Screening crystals that contain lithium for a given minimum direct gap

Among 11 crystals that contain lithium, we look for one whose minimum direct gap is 1.87 eV, to within 0.20 eV. Each candidate is calculated separately with WC, using GPAW 26.7.0. The crystal structures used here had been relaxed beforehand with r2SCAN.

We already know the mean atomic mass of each crystal, and the table gives these values.

```
candidate,structure,mean atomic mass (u)
Li5AlO4,Pmmn,13
LiGaO2,I4_1/amd,27
Li2TaNbO6,C2,38
NaLiTa2O6,Amm2,49
Li14P2N6O3,P-3,12
NaLiSn4Cl10,I422,54
LiScO2,I4_1/amd,21
NaLiTa2Se6,Amm2,87
Li2NbVO6,Fm-3m,25
NaLiNb2O6,R3,31
NaLiMg2F6,Amm2,19
```

To choose among the candidates, we use a trend seen in earlier results for crystals that contain lithium: those with a higher mean atomic mass mostly show a smaller minimum direct gap. The first candidate is Li5AlO4, and its minimum direct gap comes out as 5.05 eV. The result is above the target. We therefore choose a candidate with a higher mean atomic mass, namely NaLiTa2O6 at 49 u, and obtain 2.90 eV. We are above the target, and a crystal with a higher mean atomic mass comes next: NaLiSn4Cl10, at 54 u. Its result is 2.78 eV. This is too high, so we turn to a crystal with a higher mean atomic mass: NaLiTa2Se6, whose mean atomic mass is 87 u. It gives 1.19 eV. So the search ends without a match. Taking the results so far together with the rule that guided the search, the crystal we want should have a mean atomic mass between 54 u and 87 u, yet none of the candidates we have not tried falls in that range. The closest we came was NaLiTa2Se6, at 1.19 eV.